Searching among point defects in crystals that contain carbon for a wanted defect formation energy

We want to find, among 9 point defects in crystals that contain carbon, a crystal with a defect formation energy of 3.1 eV, allowing 0.2 eV either way. The defect formation energy is calculated for one candidate after another with r2SCAN in the unnamed plane-wave code.

Earlier calculations give the outward shift of the neighbours for every candidate, as shown in the following table.

```
candidate,crystal structure,defect,mean outward shift of neighbours (Å)
WSiC2,P3m1,"Si-on-W antisite (site 2 of 3), cell of 48 atoms",-0.157
TaSi5C6,P3m1,"Si vacancy (site 2 of 5), cell of 47 atoms",0.217
HfNbCN,R3m,"Nb vacancy, cell of 27 atoms",0.080
Ta2WMoC4,Amm2,"C vacancy (next to 2 Mo, 3 Ta and 1 W), cell of 23 atoms",0.042
Nb4P3C,P3m1,"Nb vacancy (site 7 of 8), cell of 47 atoms",-0.189
SiC,P6_3mc,"Si vacancy (site 1 of 3), cell of 47 atoms",0.267
Si9GeC4,Cm,"C vacancy (site 4 of 4), cell of 41 atoms",-0.223
Nb2Si3C5,Imm2,"Si vacancy (site 1 of 2), cell of 29 atoms",0.336
NbWCN,Pmm2,"C vacancy, cell of 31 atoms",0.013
```

Earlier results tell us something helpful about point defects in crystals that contain carbon: those with a larger outward shift of the neighbours mostly have a higher defect formation energy. We let this guide the search.

Starting with the Si-on-W antisite in WSiC2, we get a defect formation energy of -0.8 eV. Since the value falls short, we look for a larger outward shift of the neighbours. The Si vacancy in TaSi5C6 has 0.217 Å, and its result is 5.8 eV. From a linear estimate through the last two points, the target lay near an outward shift of the neighbours of 0.064 Å. The nearest candidate left was the Nb vacancy in HfNbCN, with 0.080 Å. Its result was 3.1 eV. We are now close enough to the target of 3.1 eV, and this crystal is the one we wanted.